**Finding the pressure that gives Ge7Pb (P3m1) a target lattice parameter a**

For Ge7Pb (P3m1), the pressure is varied until the lattice parameter a reaches 4.098 Å within 0.004 Å. Each run is a GFN1-xTB calculation in tblite 0.8.0. No values are stored for settings other than 0, 1, 2, 3 and 4 GPa.

At 2 GPa, the starting run gives 4.138 Å.

The value so far is too high. Since pressure usually shortens the lattice parameters, the next run uses 4 GPa, which gives 4.099 Å. That result is close enough to 4.098 Å, and the search stops after two runs.